### Target longitudinal speed of sound in crystals of three elements

We search 11 crystals of three elements for a longitudinal speed of sound of 6.53 km/s, within 0.10 km/s. One candidate is calculated at a time, with MACE-MPA-0 in MACE. For each candidate, the volume per atom is known from earlier calculations. The table shows these values.

```
candidate         structure  volume per atom (Å³)
CaLu2S4              spinel                 25.77
MgSi2O4                Imma                 10.93
SnSiO3     cubic perovskite                 10.40
Zr3W3C5                  Cm                 12.54
FeNi3Pd2               P4mm                 12.73
FeCoNi2              P4/mmm                 11.22
Ta6SiGe                Pm-3                 16.43
MgZnSe2              P6_3mc                 25.50
Ge2SnC                  R3m                 19.52
Ti5Al6Rh             P4/mmm                 15.77
Na2TeO4                Cmcm                 16.16
```

Earlier results for crystals of three elements show that those with a larger volume per atom mostly have a lower longitudinal speed of sound. This guides the choice.

1. Candidate 1 is CaLu2S4, with a result of 4.09 km/s.
2. Too low. We pick a candidate with a smaller volume per atom, FeNi3Pd2 (12.73 Å³). The result is 5.39 km/s.
3. This falls short. The next candidate, SnSiO3, has a smaller volume per atom of 10.40 Å³. Its result is 6.58 km/s.

This is the one that was looked for. The search stops after three runs.